# Films with (100) faces selected by ionisation energy

This section identifies which of 13 films with (100) faces has an ionisation energy of 7.051 eV, within 0.090 eV. The ionisation energy is calculated for one candidate at a time with PBEsol in VASP 6.6.1.

From earlier calculations, the candidates have the following values of mean nearest-neighbour distance.

```json
[
  {"candidate": "Al2GaSb3(100)", "crystal structure": "Imm2", "film": "8.7 Å", "mean nearest-neighbour distance (Å)": 2.652},
  {"candidate": "AlGa4N5(100)", "crystal structure": "I-4", "film": "14.1 Å", "mean nearest-neighbour distance (Å)": 1.892},
  {"candidate": "Ga2InP3(100)", "crystal structure": "I-4m2", "film": "7.9 Å", "mean nearest-neighbour distance (Å)": 2.371},
  {"candidate": "AlInAg2Se4(100)", "crystal structure": "I-4", "film": "15.0 Å", "mean nearest-neighbour distance (Å)": 2.454},
  {"candidate": "NbPO5(100)", "crystal structure": "P4/nmm", "film": "12.9 Å", "mean nearest-neighbour distance (Å)": 1.606},
  {"candidate": "YAgTe2(100)", "crystal structure": "P-42_1m", "film": "6.9 Å", "mean nearest-neighbour distance (Å)": 2.804},
  {"candidate": "MgZn3Hg2O6(100)", "crystal structure": "C2", "film": "15.2 Å", "mean nearest-neighbour distance (Å)": 1.979},
  {"candidate": "Ga2O3(100)", "crystal structure": "–", "film": "12 Å, Ga at the surface", "mean nearest-neighbour distance (Å)": 1.867},
  {"candidate": "Al2InSb3(100)", "crystal structure": "I-4m2", "film": "11.1 Å", "mean nearest-neighbour distance (Å)": 2.690},
  {"candidate": "YSc2In3N6(100)", "crystal structure": "C2/m", "film": "13.9 Å", "mean nearest-neighbour distance (Å)": 2.262},
  {"candidate": "HfVO4(100)", "crystal structure": "Cmmm", "film": "6.5 Å", "mean nearest-neighbour distance (Å)": 1.872},
  {"candidate": "Ga2PN(100)", "crystal structure": "Pmn2_1", "film": "7.0 Å", "mean nearest-neighbour distance (Å)": 1.993},
  {"candidate": "MgScSe2I(100)", "crystal structure": "I-4m2", "film": "6.4 Å", "mean nearest-neighbour distance (Å)": 2.611}
]
```

Among films with (100) faces, a larger mean nearest-neighbour distance has in earlier results mostly gone together with a lower ionisation energy, and the selection follows this relation.

1. Calculated first, NbPO5(100) has an ionisation energy of 7.825 eV.
2. A result above the target calls for a crystal with a larger mean nearest-neighbour distance. The next candidate, AlGa4N5(100) (1.892 Å), gives 5.807 eV.
3. A result below the target calls for a crystal with a smaller mean nearest-neighbour distance. The next candidate, Ga2O3(100) (1.867 Å), gives 7.072 eV.

The result matches the target of 7.051 eV within the tolerance, so this is the crystal that was looked for.